## A search among crystals that contain magnesium for a chosen band gap

The task is to identify, from 15 crystals that contain magnesium, a crystal whose band gap equals 2.0 eV within 0.2 eV. I proceed candidate by candidate, calculating the band gap with PBEsol in Quantum ESPRESSO. The following table shows the mean atomic mass for each candidate, known in advance.

```
candidate   structure  mean atomic mass (u)
MgNi3C          Pm-3m                 42.48
MgSc4ZnSe8      F-43m                 64.38
Mg3NiC4          Immm                 22.46
Mg3Be2O5         Imm2                 17.09
Mg2GaNi3         R-3m                 49.07
Mg2SiGeO6          R3                 24.53
MgScGaC2        P-4m2                 32.60
Ca3MgF8         Pm-3m                 24.71
MgGa6Co6       P6/mmm                 61.25
Mg3ZnO4            Cm                 25.29
Mg2RuH6         Fm-3m                 17.30
Mg5Zn2S7         Immm                 34.05
MgZn2SeS2        Imm2                 49.69
MgIn2SnO6       P-6m2                 46.86
MgMnTe2         P-3m1                 83.61
```

To choose among the candidates, I rely on a trend seen in earlier results for crystals that contain magnesium: where the mean atomic mass is higher, the band gap is mostly smaller.

I began with Mg2RuH6, for which the band gap comes out as 3.0 eV. Too high. The next choice is therefore Mg3ZnO4, with a higher mean atomic mass of 25.29 u. Its result is 2.1 eV. This crystal is the one sought, and two runs were enough to find it.